Using SevenNet-0 in SevenNet 0.13.0, I looked for the pressure at which the lattice parameter c of NbWCN (P3m1) equals 11.2604 Å to within 0.0040 Å. The settings available to me were limited to 0, 3, 6, 9 and 12 GPa.

I started at 3 GPa and got 11.2774 Å. So far the value was too high. It is well established that pressure usually shortens the lattice parameters, so the next setting to try was 6 GPa, and it gave 11.2602 Å. That result lies within the tolerance, so two runs were all it took. An interpolation between the runs suggests that exactly 11.2604 Å is reached near 5.97 GPa.